For Ge (Cmcm), we looked for the share of Ge replaced by Si at which the lattice parameter b was 6.94 Å, give or take 0.02 Å. We ran PET-OMat-S in UPET at one setting after another. We restricted ourselves to 0, 25, 50, 87.5 and 100 %, because no calculations could be carried out at any other setting.

Our first run was at 0 %. It gave 7.05 Å. We had started at one end of the range, and the result there was already too high. Because no setting lay further out on that side, the search could only continue in the other direction. The next run used 50 % and returned 6.84 Å.

From the last two points, a straight line gave about 26 % for the target. The nearest available setting was 25 %. It gave 6.93 Å. This was close enough. The setting 25 % gave 6.93 Å, and the search was finished after three runs.